The aim is to find the pressure for which RuMo3 (P2_1/m) has a mean nearest-neighbour distance of 2.6414 Å, with a tolerance of 0.0010 Å. Each run is a calculation with r2SCAN in VASP 6.6.1. Keep in mind that runs exist for 0, 3, 6 and 12 GPa only.

The search begins with a run at 0 GPa. The result is 2.6494 Å. At this point the result is too high. It is known that pressure usually brings the atoms closer together. The search therefore continues with 3 GPa, and the value becomes 2.6420 Å. The result lies within the tolerance, and no further runs are needed.